At which share of Hf replaced by Ti does the lattice parameter a of HfSe2 (CdI2 type) come to 3.63 Å, within 0.01 Å? We answer this with r2SCAN+D3(BJ) calculations in VASP 6.6.1. We can only run the calculation at 0, 25, 50, 75 and 100 %.

To begin with, we calculate at 0 % and get 3.74 Å.
A first run at the outermost setting gave a value that was too high. The only way to go from there is toward the other end, so we tried 50 % next and got 3.65 Å.
We are getting closer but have not reached the target yet, so we continue to 75 %, which gives 3.59 Å.
The target of 3.63 Å lies between the results for 50 % and 75 %, which are neighbouring settings, but neither is within the tolerance. The closer one is 50 %, with 3.65 Å. A straight line between the two results reaches the target at about 58 %.

The table below lists every run from this section in the order it was carried out.

```
share replaced (%),a (Å)
0,3.74
50,3.65
75,3.59
```